### Finding the share of Hf replaced by Zr for a set formation energy in CaHfTe3 (Pnma)

Here, PET-MAD-S 1.6 calculations in UPET 0.3.1 locate the share of Hf replaced by Zr that gives CaHfTe3 (Pnma) a formation energy of -1.305 eV/atom to within 0.002 eV/atom. Only the settings 0, 25, 50, 75 and 100 % are available for this search.

At 50 %, the first calculation gives -1.293 eV/atom. That exceeds the target. To learn which way to go, a second run at 100 % follows and returns -1.316 eV/atom. The last two runs, joined by a straight line, point to about 76 %. The search takes 75 %, the nearest available, and obtains -1.305 eV/atom. The value falls within the tolerance of the target, which ends the search.